## Setting biaxial strain in its plane to reach a chosen minimum direct gap in AgBiP2Se6 (single layer)

For AgBiP2Se6 (single layer), the question is which biaxial strain in its plane yields a minimum direct gap of 1.49 eV, within 0.01 eV. The answer is sought through revPBE+D3(BJ) calculations performed with CP2K. The structures used here are those obtained from an earlier relaxation with PBE. Results can be obtained at -3, -1.5, 0, +1.5 and +3 %. Intermediate or additional settings are not available.

The search begins at 0 %, which gives 1.54 eV. The first value lies above the target. To determine which way to proceed, a second calculation is made at +3 %, giving 1.45 eV. On a linear estimate from the last two runs, about +1.7 % is required. The run at +1.5 %, closest to this, gives 1.49 eV. This meets the target within the tolerance. The search concludes after three runs.